Which of the crystals that contain titanium comes closest to the wanted formation energy

Which of 15 crystals that contain titanium has a formation energy of -2.40 eV/atom, within 0.10 eV/atom? To find out, we calculate the formation energy for one candidate after another with PBE in VASP 6.6.1.

For each candidate, the mean nearest-neighbour distance is known from earlier work, and the table below summarises it.

```
candidate     structure  mean nearest-neighbour distance (Å)
TiTaSi2            R-3m                               2.5495
TiSnSO2          P4/mmm                               2.2316
BaTi2PbO6          I4mm                               2.0252
Ba2CaTi3O9       P4/mmm                               2.1386
TiMoP2             Imm2                               2.4663
CaTi2PbTeO5        Amm2                               2.0592
Hf3Ti5N8         P4/mmm                               2.1572
TiCrCN             Pmmm                               2.0881
TiMo3              Cmmm                               2.7174
HfTiS4           P2_1/m                               2.4893
Ti2V2WMo           C2/m                               2.6945
La3Ti2N3O4        I-4m2                               2.1557
TiAl2            I4/mmm                               2.8074
HfTiMo2O8            P2                               2.0013
Ti3Co2Ni2Si5       Pmm2                               2.3708
```

For crystals that contain titanium, earlier results suggest that the mean nearest-neighbour distance and the formation energy mostly rise together, so those with a larger mean nearest-neighbour distance tend to have a higher formation energy. This guides the choice.

A first calculation for BaTi2PbO6 gives a formation energy of -2.72 eV/atom. Because the result is too low, we choose TiCrCN next, whose mean nearest-neighbour distance of 2.0881 Å is larger. Its value is -0.73 eV/atom. The linear estimate from the last two results is a mean nearest-neighbour distance of about 2.0353 Å, so we take CaTi2PbTeO5, whose mean nearest-neighbour distance of 2.0592 Å is nearest among those left. It gives -2.33 eV/atom. This crystal meets the tolerance, and the search closes after three runs.